This problem asks for the biaxial strain in the (001) plane that brings the in-plane stress of Sr3Ca3ZnAu2Hg (Amm2) to −0.7 GPa, within 0.1 GPa. Each run is a PBEsol calculation in VASP. The settings for which runs can be made are limited to -2.4, -1.2, +1.2 and +2.4 %. Values between or beyond these cannot be calculated.

The initial calculation at −2.4 % yields −1.4 GPa.

With the value too low, the choice of the next setting follows from physics: more stretching needs more tensile stress. The run at +1.2 % gives 0.7 GPa.

A linear estimate from the last two results places the target at about −1.2 %. The closest setting available, −1.2 %, gives −0.7 GPa.

The result agrees with the target of −0.7 GPa within the tolerance, so the search is complete after three runs.